In this example we have 12 crystals that contain indium and want to find one whose effective electron mass is 0.342 mₑ, within 0.030 mₑ. The effective electron mass is calculated for one candidate at a time, using r2SCAN in GPAW. Earlier calculations have already provided the band gap for every candidate, as shown in the table below.

```
candidate           band gap (eV)
Mg3Zn3In4N8 (C2)             0.30
GaInN2 (R-3m)                1.04
Cs2InAgF6 (Fm-3m)            2.66
Y2Sc2InN5 (C2/m)             1.17
CsKInAgCl6 (F-43m)           1.55
In2B3P2N3 (Cm)               0.91
AlIn3Te4 (Cmcm)              0.46
AlInP2 (P3m1)                1.79
Al3GaIn2Sb5As (Cm)           0.66
YScIn2N4 (Pm)                1.60
Sr2TaInO6 (Fm-3m)            4.90
InB3N4 (P-43m)               3.89
```

Earlier results for crystals that contain indium show that those with a larger band gap mostly have a larger effective electron mass as well, and we can use this to guide our choice.

To get started, we calculate Cs2InAgF6 and obtain 0.448 mₑ. This is too high, so we next try a crystal with a smaller band gap: AlInP2, whose band gap is 1.79 eV. It gives 0.359 mₑ. This crystal therefore meets the target of 0.342 mₑ within the tolerance, and the search stops after two runs.